# Which of the crystals of space group Pm-3m has the wanted linear thermal expansion coefficient at 300 K?

The task: find, among 9 crystals of space group Pm-3m, a crystal whose linear thermal expansion coefficient at 300 K is 40 ×10⁻⁶/K, within 1 ×10⁻⁶/K. Each candidate gets its own PBEsol calculation in VASP 6.6.1. We already know the bulk modulus of each candidate from previous calculations. The values are as follows.

| candidate | bulk modulus (GPa) |
|---|---|
| ZrNb3C4 | 299 |
| Hf3TiC4 | 254 |
| RbK3Br4 | 15 |
| Sr4TeS3 | 47 |
| Sc3HfN4 | 238 |
| Ca4TeS3 | 54 |
| SrCa3O4 | 109 |
| Ba4TeS3 | 41 |
| K4BrCl3 | 18 |

Earlier results for crystals of space group Pm-3m show that those with a higher bulk modulus mostly have a smaller linear thermal expansion coefficient at 300 K. We use this to guide the choice.

First we calculate Ca4TeS3, which gives a linear thermal expansion coefficient at 300 K of 16 ×10⁻⁶/K. Since the value lies below the target, we move to a lower bulk modulus and take RbK3Br4, at 15 GPa. It yields 40 ×10⁻⁶/K. So this is the crystal we want. The search takes two runs in total.